Tuning the density of Ta2Nb2VN5 (Imm2) by pressure

We seek the pressure for which the density of Ta2Nb2VN5 (Imm2) equals 11.00 g/cm³ within 0.01 g/cm³. The calculations are done with PET-OMAD-S using UPET 0.3.1. Runs were possible only at the settings 0, 2, 4 and 6 GPa.

The starting point is 0 GPa. It gives 10.93 g/cm³. The result so far is too low. It is known that pressure raises the density. The next run therefore uses 4 GPa. It gives 11.07 g/cm³.

By a linear estimate, the target lies at roughly 2.0 GPa. The run is made at 2 GPa, the nearest available setting. It returns 11.00 g/cm³. The result is within the tolerance. No further runs are needed.